**Which biaxial strain in the (001) plane gives CrCoPt2O4 (C2/m) the mean nearest-neighbour distance we want?**

Calculations with PBEsol, run in VASP, are used here to find the biaxial strain in the (001) plane that brings the mean nearest-neighbour distance of CrCoPt2O4 (C2/m) to 1.940 Å within 0.001 Å. Runs are possible at -1.5, -0.75, 0 and +0.75 %, and at no other settings.

At -1.5 %, the starting point, the result is 1.919 Å. It is well established that stretching a crystal usually moves its atoms apart. Given that the current value is too low, -0.75 % is the natural next choice, and it yields 1.926 Å. A straight line through the last two runs reaches the target at about +0.75 %. The nearest available setting is +0.75 %, which gives 1.940 Å. Close enough: the search is complete.

The table below lists every run described above, in the order in which it was made.

| strain (%) | mean nearest-neighbour distance (Å) |
|---|---|
| -1.5 | 1.919 |
| -0.75 | 1.926 |
| 0.75 | 1.940 |